# Selecting among crystals that contain lanthanum by their formation energy

Using r2SCAN in VASP, we went through 11 crystals that contain lanthanum one candidate at a time, looking for one with a formation energy of -1.72 eV/atom, within 0.10 eV/atom. The mean atomic mass is already known for every candidate and is listed below.

\begin{tabular}{lrr}
\hline
candidate & structure & mean atomic mass (u) \\
\hline
La3AgSnS7 & P6\_3 & 72.31 \\
La4As3N & Pm-3m & 99.30 \\
La3Cd2Hg & P-3m1 & 140.36 \\
La3Pd3As4 & I-43d & 103.57 \\
LaAl2Cu3O6 & C2/m & 39.96 \\
SrLaZr2O6 & I-42m & 50.50 \\
LaAlO3 & R3m & 42.78 \\
NaLaHfNbO6 & F-43m & 52.93 \\
La3YZr4O14 & R-3m & 49.75 \\
Na2La2Zr3O10 & I4/mmm & 44.56 \\
LaMgAlO4 & I4mm & 36.31 \\
\hline
\end{tabular}

In earlier results for crystals that contain lanthanum, candidates with a higher mean atomic mass mostly also had a higher formation energy, so we let the mean atomic mass steer the search.

For LaAlO3, the first candidate, we obtain -3.32 eV/atom. This is too low, so we turn to a crystal with a higher mean atomic mass: La4As3N, whose mean atomic mass is 99.30 u. It gives -1.54 eV/atom. The value lies above the target, so we move to La3AgSnS7, whose lower mean atomic mass of 72.31 u should help. It gives -1.77 eV/atom. This is within the tolerance of the target value, so this crystal is the one we were looking for, found after three runs.